The search covered 13 crystals that contain gallium, and the aim was an effective electron mass of 0.221 mₑ, within 0.020 mₑ. The effective electron mass was obtained for each candidate in turn with PBEsol in VASP.

Earlier calculations had already given the band gap for every candidate. These values are collected below.

| candidate | band gap (eV) |
|---|---|
| Ga2B2PN3 (Amm2) | 0.500 |
| MgZnGa2In2O8 (Pm) | 1.529 |
| Al4Ga2As3P3 (Pm) | 1.173 |
| ScAlGaBiO6 (R3) | 2.934 |
| Sc4Ga2Ge3O15 (Cc) | 3.598 |
| Al2GaInO6 (P-6m2) | 1.964 |
| Li2AlGaO4 (Pmn2_1) | 3.751 |
| AlGa4N5 (R3m) | 2.024 |
| Al2Ga5InAs8 (Cm) | 0.345 |
| Ga5Sb2AsP2 (Cm) | 0.333 |
| Ga5As3P2 (R3m) | 0.829 |
| Na2GaH4ClO4 (P4/nmm) | 4.124 |
| Al2GaIn2N5 (C2) | 1.442 |

Among crystals that contain gallium, a larger band gap had mostly gone with a larger effective electron mass in earlier results. The choice of candidates followed this trend.

For Al2GaIn2N5, the first candidate, the effective electron mass was 0.169 mₑ. As the value was below the target, Al2GaInO6 was calculated next, having a larger band gap, 1.964 eV. It gave 0.263 mₑ. By a linear estimate through the last two results, the target lay at a band gap of about 1.731 eV. Of those not yet calculated, MgZnGa2In2O8, at 1.529 eV, came closest. It gave 0.217 mₑ. This crystal matched the target, and the search was complete after three runs.